Which of the films that contain oxygen has the wanted electron affinity?

Here the question is which of 10 films that contain oxygen reaches an electron affinity of 5.4 eV, within 0.1 eV. The candidates are calculated with revPBE in SIESTA, one at a time. The crystal structures were relaxed beforehand with PBEsol, a different method from the one used for these values.

The table below lists the band gap of each candidate, taken from earlier calculations.

```
candidate,crystal structure,film,band gap (eV)
Zr2SeO3(100),–,"10 Å, Se at the surface",0.736
Sr2HfSnO6(100),I4/m,5.7 Å,3.126
SiGeO4(001),P-42_1m,11.2 Å,0.896
CdTiO3(10-11),R-3,4.3 Å,2.469
Si5Se2O8(10-10),–,"7 Å, Se at the surface",1.326
La2MgTiO6(010),P2_1/c,11.1 Å,2.951
MgSiO3(001),C2/m,16.5 Å,2.874
BaScIO2(100),Cmcm,12.1 Å,1.841
SnO2(001),rutile,4.8 Å,0.468
Ga2O3(100),C2/m,6.0 Å,2.353
```

Among films that contain oxygen, earlier results show a general pattern: where the band gap is larger, the electron affinity is mostly smaller. This helps guide the search. The search starts with Si5Se2O8(10-10), which gives 4.6 eV. As the value falls short of the target, a crystal with a smaller band gap is chosen next. This is Zr2SeO3(100), at 0.736 eV, and the result is 4.9 eV. That is too low, so the next candidate should have a smaller band gap: SnO2(001), at 0.468 eV. It gives 5.4 eV. This crystal therefore meets the target, and the search stops after three runs.